# Selection by density among crystals of space group Cmmm

The density of 9 crystals of space group Cmmm is calculated one candidate at a time, with PBEsol in VASP 6.6.1, until one comes within 0.100 g/cm³ of 5.971 g/cm³. The table below lists each candidate together with its mean atomic mass, which is already known.

```
candidate   mean atomic mass (u)
Y2MgNiCu                      65
Hf4C3N                        96
ZrTeO4                        47
ZrAlInNi2                     70
WSO                           77
Al8Ni6CuAg                    46
HfTi3N4                       47
Zr3HfC2N2                     63
Mg3CdF8                       28
```

Earlier results for crystals of space group Cmmm show that a higher mean atomic mass mostly goes with a higher density. This tendency guided the choice of candidates.

The search begins with HfTi3N4, which gives 7.954 g/cm³.

The value exceeds the target. The next candidate therefore has a lower mean atomic mass: Mg3CdF8, at 28 u, which gives 3.899 g/cm³.

By a straight line through the last two points, the target corresponds to a mean atomic mass of about 38 u. Al8Ni6CuAg, with 46 u, is the closest of the remaining crystals and gives 6.205 g/cm³.

The search ended without a result. On the evidence of the computed values and the rule that guided the selection, the sought crystal would have a mean atomic mass between 28 u and 46 u, but none of the remaining untried candidates falls within that range. The closest value obtained was that of Al8Ni6CuAg, at 6.205 g/cm³.